**Finding the pressure that gives NaSbF6 (Fm-3m) a chosen mean nearest-neighbour distance**

Calculations with r2SCAN in GPAW 26.7.0 are used to find at which pressure the mean nearest-neighbour distance of NaSbF6 (Fm-3m) equals 1.907 Å, within 0.002 Å. Calculations are available only at 0, 1.5, 3 and 6 GPa.

A first run at 0 GPa yields 1.932 Å. So far the value is too high. It is known that pressure usually brings the atoms closer together, and this points to 3 GPa as the next setting. The calculation there gives 1.908 Å. This meets the target of 1.907 Å within the tolerance, which ends the search.